Target: maximum atomic spin moment of Fe2PtRu (P4/mmm) equal to 2.408 μB (tolerance 0.005 μB). Varied: biaxial strain in the (001) plane. Method: optB88-vdW, VASP. The calculations use structures previously relaxed with PBEsol. Runs exist for -0.5, 0, +0.5 and +1 % only. Other settings are not covered.

The first run, at 0 %, gives 2.444 μB.

Since the result exceeds the target and one run cannot show the trend, +1 % is tried next. Result: 2.509 μB.

A straight line through the last two runs reaches the target at about −0.55 %. The nearest available setting is −0.5 %, which gives 2.411 μB.

That lies within the tolerance, so no further runs are made.

The runs described above are listed below in the order in which they were made.

```json
[
  {"strain (%)": 0, "max. spin moment of an atom (μB)": 2.444},
  {"strain (%)": 1, "max. spin moment of an atom (μB)": 2.509},
  {"strain (%)": -0.5, "max. spin moment of an atom (μB)": 2.411}
]
```